Searching among crystals that contain cobalt for a prescribed Fermi velocity

Among 10 crystals that contain cobalt, the aim is a Fermi velocity of 2.33 ×10⁵ m/s (tolerance 0.08 ×10⁵ m/s). Candidates are calculated one by one using revPBE in GPAW. The crystal structures were relaxed beforehand with PBE.

The table lists each candidate with its known mean atomic mass.

| candidate | structure | mean atomic mass (u) |
|---|---|---|
| FeCoPt2 | F-43m | 126.23 |
| FeCo2Ni | P4mm | 58.10 |
| CoNiPdRu | Pmmm | 81.28 |
| Fe2CoSi | P4/mmm | 49.68 |
| Fe2CoPd | P-6m2 | 69.26 |
| AlCoRuSn | P4mm | 76.42 |
| InCo2Sb | P-6m2 | 88.61 |
| YCoC2 | Amm2 | 42.97 |
| FeCo2Pd | P4mm | 70.03 |
| AlGaCoRu | P4mm | 64.18 |

Earlier results for crystals that contain cobalt show that a higher mean atomic mass mostly goes with a higher Fermi velocity, which guides the choice of candidates.

We start with InCo2Sb, which gives 4.20 ×10⁵ m/s.

The result exceeds the target. We turn to YCoC2, whose mean atomic mass is lower at 42.97 u, and obtain 2.29 ×10⁵ m/s.

This is the crystal sought, and the search ends after two runs.